**The biaxial strain in the plane normal to [001] at which MgTe (zinc blende) reaches a given shortest interatomic distance**

This part of the data set asks at which biaxial strain in the plane normal to [001] the shortest interatomic distance of MgTe (zinc blende) reaches 2.822 Å, within 0.001 Å. The answer comes from calculations with PBE in the unnamed plane-wave code. Within this data set, results can only be looked up at -3, -2.5, -2, -1.5, -1, -0.5, 0, +0.5, +1.5, +2, +2.5 and +3 %.

At −2.5 %, the first calculation gives 2.802 Å. The current value is too low, and stretching a crystal usually moves its atoms apart. The search therefore moves to 0 %, which gives 2.819 Å. A linear estimate from the last two runs gives about +0.44 %. The next run is therefore at +0.5 %, the nearest available setting, and the result is 2.822 Å. This meets the target of 2.822 Å within the tolerance. The search took three runs in total.